Task: find the pressure at which the exciton binding energy of BN (R3m) reaches 0.756 eV, within 0.005 eV. Calculations use HSE06+BSE in VASP. Geometry relaxation was done with a different method, r2SCAN+rVV10, before these calculations. We can run at 0, 1.5, 3 and 4.5 GPa and at no other setting.

First run, at 0 GPa: 0.833 eV.

The first run used a setting at the end of the range. Its result was too high. Only settings on one side remain. The next run uses 3 GPa. It gives 0.758 eV. This falls within the tolerance, and the search is done.